Screening of crystals that contain calcium for a target linear thermal expansion coefficient at 300 K

Which of 12 crystals that contain calcium has a linear thermal expansion coefficient at 300 K of 13.47 ×10⁻⁶/K within 0.30 ×10⁻⁶/K? To answer this, candidates were calculated one after another using PBEsol as implemented in VASP.

The following table lists, for each candidate, the Debye temperature established in earlier calculations.

| candidate | structure | elastic Debye temperature (K) |
|---|---|---|
| Ca2FeH6 | Fm-3m | 638.5 |
| SrCa2BiN | P4/mmm | 331.9 |
| Sr3CaSe4 | Pm-3m | 280.3 |
| Ca3Ga3GeSn2H3 | R3 | 340.7 |
| CaBr2 | Pnnm | 179.9 |
| CaIrSi3 | I4mm | 356.6 |
| CaMgGe2O6 | R-3 | 561.7 |
| CaMoO4 | I4_1/a | 413.4 |
| Ca3Al2Si2 | Immm | 460.0 |
| Ca2Pb | antifluorite | 213.6 |
| CaPd2P2 | Fmmm | 378.5 |
| BaCa3S4 | Pm-3m | 373.3 |

Earlier results for crystals that contain calcium show that those with a higher Debye temperature mostly have a smaller linear thermal expansion coefficient at 300 K, and this trend was used to guide the choice of candidates.

Starting with CaIrSi3, the calculated linear thermal expansion coefficient at 300 K is 9.27 ×10⁻⁶/K. The result is under the target, so we moved to Ca2Pb, a crystal with a lower Debye temperature (213.6 K). Its value is 15.41 ×10⁻⁶/K. A linear estimate from the two most recent results places the target near a Debye temperature of 258.8 K. The nearest remaining candidate is Sr3CaSe4, with 280.3 K, which yields 14.96 ×10⁻⁶/K. This is too high, so a crystal with a higher Debye temperature was chosen next: SrCa2BiN, with a Debye temperature of 331.9 K. It gives 13.65 ×10⁻⁶/K. Its value matches the target of 13.47 ×10⁻⁶/K within the tolerance, so this is the crystal being looked for.